Which of 12 crystals of space group I-42d reaches a minimum direct gap of 3.49 eV, to within 0.20 eV? Candidates are calculated in turn with r2SCAN in VASP. The table below lists the volume per atom of every candidate, taken from earlier calculations.

```
candidate  volume per atom (Å³)
BeSiN2                     8.34
ZnCdTe2                   31.71
Zn2SiO4                   11.37
CdSiP2                    21.23
Zn2GeO4                   12.10
CaGeH2O4                  10.22
Mg2TeSe                   29.71
CdSnP2                    25.53
BaGeH2O4                  12.69
MgSiN2                    10.54
GaAgSe2                   24.86
CdGeP2                    22.47
```

For crystals of space group I-42d, earlier results link a larger volume per atom with a smaller minimum direct gap in most cases, which indicates where to look next. For Mg2TeSe, the first candidate, the result is 3.01 eV. A value that is too low calls for a smaller volume per atom, so CdSnP2, whose volume per atom is 25.53 Å³, is calculated next, giving 0.78 eV. CdSnP2 does not follow the rule of thumb, since its result lies further from the target. Factors besides the volume per atom play a part, and the search continues. The next candidate, Zn2SiO4, has a smaller volume per atom of 11.37 Å³, chosen because the last result was too low. Its result is 3.47 eV. This crystal meets the target of 3.49 eV, so the search ends after three runs.